In this exercise, the density of 12 crystals of space group C2 is calculated candidate by candidate with PBEsol in GPAW, until one is found at 8.33 g/cm³ within 0.10 g/cm³. We have at our disposal the mean atomic mass of each candidate, listed in the table below.

| candidate | mean atomic mass (u) |
|---|---|
| ZnHgSiSe2S2 | 73.73 |
| In2AgAuSn6 | 124.67 |
| Nb4AsP3 | 67.43 |
| MgGe2SnO7 | 36.39 |
| Ga3In2As5 | 81.34 |
| Zn4SiPb3As8 | 94.41 |
| In4B2Sb3As3 | 89.25 |
| Al2CdTe2Se2 | 82.79 |
| Si2SnCO8 | 26.24 |
| ZrTiSi2Ge2 | 56.75 |
| GeSnSe2S2 | 68.90 |
| SiSnSe2S2 | 61.48 |

For crystals of space group C2, earlier results indicate that the density is mostly higher where the mean atomic mass is higher. The choice of candidate is guided accordingly.

Starting with In4B2Sb3As3, we obtain 6.02 g/cm³.

Too low a value calls for a higher mean atomic mass. The next candidate is In2AgAuSn6, at 124.67 u, and it yields 8.39 g/cm³.

This meets the requirement, and the search is complete after two runs.